The goal is to find which of 11 crystals that contain titanium has a Debye temperature of 342 K, within 20 K. The Debye temperature is calculated with PET-OMat-S in UPET, one candidate at a time.

Earlier calculations give the volume per atom for every candidate. We collect them in the following table.

\begin{tabular}{lrr}
\hline
candidate & structure & volume per atom (Å³) \\
\hline
Ti2AlAg & I4/mmm & 16.7 \\
TiTaCoRu & Pmmm & 14.8 \\
Ti2VSi & P4/mmm & 14.7 \\
Hf2Ti3CN4 & C2/m & 10.7 \\
Ti5Al3N8 & C2/m & 9.2 \\
HfTi6C7 & R-3m & 10.6 \\
ZrTi2WC4 & R-3m & 10.9 \\
Hf2TiNiSi4 & Pm & 15.7 \\
TiNb3Al4Ru8 & R-3m & 14.7 \\
TiTa3O8 & P2/m & 11.7 \\
ZrHf2TiN4 & C2/m & 11.4 \\
\hline
\end{tabular}

We use a trend to guide the search. For crystals that contain titanium, earlier results link a larger volume per atom to a lower Debye temperature in most cases.

First, ZrHf2TiN4 is calculated. The result is 544 K. The last result is above the target. So I looked for a larger volume per atom. Ti2VSi has a volume per atom of 14.7 Å³ and gives 393 K. Following a linear estimate, the target should lie at a volume per atom of about 15.8 Å³. No remaining crystal is closer to this than Hf2TiNiSi4, at 15.7 Å³. Its result is 321 K. A straight line through the last two results puts the target at a volume per atom of about 15.4 Å³. Of the remaining candidates, TiTaCoRu comes nearest, with 14.8 Å³. It gives 349 K. The target of 342 K is met within the tolerance. The search over crystals took four runs.